**Finding the pressure at which AlAgO2 (P6_3/mmc) reaches a given mean nearest-neighbour distance**

Using UPET 0.3.1 and PET-OMat-S, we sought the pressure at which the mean nearest-neighbour distance of AlAgO2 (P6_3/mmc) comes to 1.970 Å, with a tolerance of 0.001 Å. The possible settings are 0, 2, 4 and 8 GPa, and no others.

At 0 GPa, the starting value is 1.985 Å. Because pressure usually brings the atoms closer together, a result that is too high points to 2 GPa. That run gives 1.977 Å.

From a straight line through the last two runs, the estimate is 3.8 GPa. The run at 4 GPa, nearest to it, gives 1.969 Å. This lies close enough to the target of 1.970 Å, and the search is complete after three runs.